Goal: among 10 crystals that contain lanthanum, find one whose minimum direct gap is 3.882 eV within 0.100 eV. Calculations use HSE06@PBE in GPAW 26.7.0, one crystal at a time. Geometries were taken from an earlier relaxation with r2SCAN.

We already have the mean atomic mass for each crystal, listed below.

```
candidate  structure  mean atomic mass (u)
LaLuAl2O6      I-42m                 46.38
La2Y2N3F3         Pm                 55.46
NaLaZr2O6      I-42m                 44.03
LaOF            R-3m                 57.97
LaTlSe2         R-3m                125.31
LaYAl2O6          R3                 37.78
LaBi3O8           Cm                 74.49
RbLaS2          R-3m                 72.12
LaTlS2          R-3m                101.85
LaTlTe2         R-3m                149.62
```

In crystals that contain lanthanum, a smaller minimum direct gap mostly goes with a higher mean atomic mass, according to earlier results. This guides the search.

First candidate: LaTlTe2, with 2.287 eV. Below target. LaTlS2 has a lower mean atomic mass, 101.85 u, and gives 3.152 eV. A line through the last two points suggests a mean atomic mass of roughly 61.54 u. Among those left, LaOF is closest at 57.97 u and gives 6.499 eV. The value is above the target. We move to a higher mean atomic mass and try LaBi3O8 (74.49 u), which gives 2.301 eV. Fitting a straight line to the last two results points to about 68.27 u in mean atomic mass. Among those left, RbLaS2 is nearest with 72.12 u. Its result is 3.820 eV. That is the crystal we were after. The search ends.